Search over pressure for a target mean nearest-neighbour distance of GeSnTeS (P4/mmm)

Calculations with r2SCAN in VASP are used to find the pressure at which the mean nearest-neighbour distance of GeSnTeS (P4/mmm) comes to 2.8560 Å, within 0.0050 Å. Only the settings 0, 2, 4 and 8 GPa are available for the runs.

A first run was made at 8 GPa, giving 2.8109 Å.

The value obtained so far is too low. Since pressure usually brings the atoms closer together, the next run is made with 4 GPa, which gives 2.8580 Å.

The tolerance is met, so the search is ended here.

From interpolation between the runs, exactly 2.8560 Å is estimated to occur at about 4.17 GPa.